For Mo2SeS3 (P3m1), we search for the biaxial strain in the (0001) plane that gives an in-plane stress of -8.79 GPa, within 0.80 GPa, using PBE+D3(BJ) as implemented in GPAW 26.7.0. We compute this quantity only at -3, -1.5, +1.5 and +3 %.

Starting at -1.5 %, we obtain a value of -4.27 GPa.
So far the value is too high. The known trend that more stretching needs more tensile stress points toward -3 %, and the run there produces -8.98 GPa.
The result meets the tolerance, and no further runs are needed.